**On the mean nearest-neighbour distance of crystals of space group P6_3/mmc and the search for a target value**

To identify which of 13 crystals of space group P6_3/mmc has a mean nearest-neighbour distance of 2.6016 Å within 0.0400 Å, we compute the mean nearest-neighbour distance of individual candidates sequentially with WC in SIESTA 5.4.2.

For every candidate, the mean atomic mass is available beforehand and is summarized in the table.

| candidate | mean atomic mass (u) |
|---|---|
| Li3N | 8.7 |
| Ti3AlC2 | 32.4 |
| Li3P | 12.9 |
| InSn2N | 91.6 |
| Ti3Al | 42.6 |
| InCu2 | 80.6 |
| C | 12.0 |
| Li3Sb | 35.6 |
| HgTe | 164.1 |
| BaTiS3 | 56.3 |
| In | 114.8 |
| BaTiTe3 | 113.6 |
| Li3As | 23.9 |

As earlier results for crystals of space group P6_3/mmc show, candidates whose mean atomic mass is higher usually have a mean nearest-neighbour distance that is larger as well. The search is steered by this trend.

For the first candidate, Li3N, the calculation yields 2.0669 Å.

With the result too low, BaTiS3 is selected for its higher mean atomic mass (56.3 u). Its calculated value is 2.6042 Å.

With this result, the desired crystal has been found after two runs in total.